## Finding the biaxial strain in the (10-10) plane that gives ZrB2 (P6/mmm) a target in-plane stress

At which biaxial strain in the (10-10) plane does the in-plane stress of ZrB2 (P6/mmm) come to -3.23 GPa, within 0.60 GPa? To answer this, optB86b-vdW calculations are run in VASP 6.6.1 at several settings. Calculations are possible at -1, -0.5, +0.5 and +1 %. Settings in between these values are not covered.

Starting at -1 %, the calculation returns -6.20 GPa. A result that is too low can be corrected with a known relation, namely that more stretching needs more tensile stress. Following it, the search continues at +0.5 %, which gives 2.91 GPa. A straight line through the last two runs reaches the target at about -0.51 %. The nearest available setting is -0.5 %, which gives -3.03 GPa. That is close enough to the target of -3.23 GPa, and the search stops after three runs.